Setting the band gap of Li2TaNbS6 (R3) by biaxial strain in the (0001) plane

At which biaxial strain in the (0001) plane does the band gap of Li2TaNbS6 (R3) reach 0.768 eV, within 0.007 eV? PBE calculations in GPAW 26.7.0 are used to find out. Runs are available only at -2, -1, 0, +1 and +2 %.

The first run, at +2 %, gives 0.846 eV. A run at one limit of the range gave a value that is too high. The search can only move inward from there. Next comes 0 %, with a result of 0.783 eV. The last step went the right way but not far enough, so the next run is at -1 %. It gives 0.748 eV. The search ends without a match. Results for -1 % and 0 %, adjacent settings, lie on either side of 0.768 eV, both outside the tolerance. The nearest is 0 % at 0.783 eV. Interpolating linearly gives about -0.4 %.